The question is at which share of P replaced by Br the lattice parameter a of AlP (zinc blende) reaches 5.506 Å, within 0.004 Å. This can be answered with calculations using PET-OMat-S in UPET 0.3.1. The set of settings is fixed at 0, 3.7, 6.25 and 12.5 %, and runs outside that set are not possible.

I started at 3.7 %, which gives 5.520 Å. The value is above the target. With only one point the direction is unknown, so I tried 12.5 % next, which gives 5.581 Å. The linear estimate from the last two runs is about 1.7 %. The nearest setting I can use is 0 %, and it gives 5.508 Å. That counts as a match for the target, and the search is finished after three runs.